Determination of the biaxial strain in the (0001) plane that yields a prescribed band gap in AlIn3O6 (R3)

The aim is a band gap of 1.981 eV for AlIn3O6 (R3), with a tolerance of 0.010 eV. The required biaxial strain in the (0001) plane is located by a series of LDA calculations in VASP 6.6.1. The settings considered here are restricted to -1.6, -0.8, 0, +0.8 and +1.6 %.

A first calculation at 0 % gives 1.907 eV. This value is too low, and a single run does not show in which direction to proceed, so a second run is made at +1.6 %. It gives 1.730 eV.

A linear estimate from the last two runs places the target near −0.67 %. The closest setting available is −0.8 %, and it yields 1.980 eV. This lies within the tolerance, and the search was concluded after three runs.